Which of 13 crystals of space group Cm has a Young's modulus of 459.6 GPa, within 7.0 GPa? The Young's modulus is calculated for one candidate at a time with SevenNet-l3i5 in SevenNet.

The volume per atom of every candidate is known from earlier calculations and listed below.

\begin{tabular}{lr}
\hline
candidate & volume per atom (Å³) \\
\hline
Sc2ZrSiO7 & 13.519 \\
AlGa4SbAs2P2 & 23.547 \\
Ga2In2SbP3 & 25.668 \\
InPtRuSb & 19.646 \\
Bi2SbAs3 & 29.669 \\
Sc4AlGa3In2N10 & 11.050 \\
Cd6TeSe2S3 & 28.973 \\
MgHfO3 & 10.956 \\
Ga2Co3Sn2 & 16.279 \\
W2MoC3 & 10.562 \\
CoNiPd2 & 13.362 \\
HfIn2SiO7 & 13.996 \\
YGa2InO6 & 12.804 \\
\hline
\end{tabular}

Earlier results for crystals of space group Cm show that those with a larger volume per atom mostly have a lower Young's modulus. This guides the choice. The first candidate is Sc4AlGa3In2N10, with a Young's modulus of 212.9 GPa. Since the value falls short of the target, we pick W2MoC3, with a smaller volume per atom of 10.562 Å³. Its result is 456.3 GPa. That matches the target of 459.6 GPa, and the search among the crystals stops here.